The thickness of a film with (110) faces at which the ionisation energy of ZnTe (zinc blende) reaches 5.63 eV, within 0.01 eV, is sought by calculations with HSE06@PBE in GPAW. The crystal structures had been relaxed beforehand with r2SCAN. Calculations are available for 4.4, 8.7, 13.1 and 17.5 Å only.

Starting at 13.1 Å, a value of 5.65 eV is obtained.

As the result is too high and its dependence on the setting is not yet known, 8.7 Å is tried as a second point. It yields 5.69 eV.

Since the last step was in the wrong direction, the next run is made at 17.5 Å, on the other side. This yields 5.63 eV.

With this, the tolerance is satisfied. In total, three runs were made.